Identifying a crystal of suitable density of states near the Fermi level among crystals that contain nitrogen

To find a density of states near the Fermi level of 0.50 states/eV per atom within 0.02 states/eV per atom among 16 crystals that contain nitrogen, the candidates are calculated one by one with PBE+D3(BJ) in Quantum ESPRESSO 7.5. The table below lists the volume per atom of every candidate, taken from earlier calculations.

| candidate | volume per atom (Å³) |
|---|---|
| AlB3AsN3 (P3m1) | 8.722 |
| Al2B2SbN3 (P3m1) | 11.048 |
| Al2PN (R-3m) | 11.689 |
| CdTe3N (C2/m) | 24.484 |
| AlAsPN (P-6m2) | 16.259 |
| AgS2N (Imm2) | 17.584 |
| GaN (WC type) | 10.058 |
| ZnSe3N (C2/m) | 19.380 |
| B2SbN (Cmm2) | 14.934 |
| MgSiN2 (P-6m2) | 12.863 |
| AlPN2 (P-6m2) | 12.206 |
| Al2B2PN3 (R3m) | 9.639 |
| Al2PN (P-4m2) | 14.672 |
| InBSbN (Cm) | 18.146 |
| ZnTe3N (C2/m) | 23.514 |
| Al2B2AsN3 (R3m) | 10.177 |

Earlier results for crystals that contain nitrogen show that those with a larger volume per atom mostly have a higher density of states near the Fermi level. This guides the choice of candidates.

The first candidate is AlB3AsN3, with a density of states near the Fermi level of 0.11 states/eV per atom.

Too low a value calls for a larger volume per atom, so InBSbN (18.146 Å³) follows. It gives 0.34 states/eV per atom.

This result is too low, so the next candidate has a larger volume per atom: ZnTe3N, with 23.514 Å³. It gives 0.51 states/eV per atom.

The crystal therefore meets the requirement, and no further candidate is examined.